**NiSi (P2_13): setting the lattice parameter a by share of Ni replaced by Al**

Calculations with PBE, run in the unnamed plane-wave code, are used to find the share of Ni replaced by Al at which NiSi (P2_13) has a lattice parameter a of 4.732 Å to within 0.010 Å. Calculations are restricted to 0, 6.25, 12.5 and 25 %, with no values in between.

Starting at 0 % gives 4.518 Å. Because the opening run sat at an extreme of the range and fell short, the search can move in one direction only. 6.25 % is next and yields 4.556 Å.

Not yet far enough, so the search continues to 25 %, which gives 4.730 Å. That is close enough to 4.732 Å, and the search finishes here.